### Search over strain along [100] under uniaxial stress for the density of NbMnNiIr (Pmm2)

At which strain along [100] under uniaxial stress does the density of NbMnNiIr (Pmm2) reach 12.32 g/cm³, within 0.01 g/cm³? Calculations with PBEsol in VASP answer this. The data set covers -1, -0.5, 0, +0.5 and +1 % and no other settings.

First run: at +0.5 %, 12.25 g/cm³. The value so far is too low. Since stretching a crystal usually lowers its density, the next run uses 0 %. It gives 12.29 g/cm³. A linear estimate from the last two runs gives about -0.38 %. We run at the nearest setting, -0.5 %, and get 12.32 g/cm³. This is close enough to 12.32 g/cm³. The search is complete.